# Finding the share of Ga replaced by In at which AlGa3O6 (R3) has a desired mean nearest-neighbour distance

Using SevenNet with SevenNet-0, we searched for the share of Ga replaced by In that brought the mean nearest-neighbour distance of AlGa3O6 (R3) to 1.93 Å, within a tolerance of 0.01 Å. Only the settings 0, 33.3, 66.7 and 100 % were available for the calculations.

The starting point was 33.3 %, with a result of 1.95 Å. With the value above the target and only one run available, the direction was unknown. A second run at 66.7 % gave 1.97 Å.

The previous step moved away from the target. A run on the opposite side, at 0 %, yielded 1.93 Å. With this value within the tolerance, the search ended.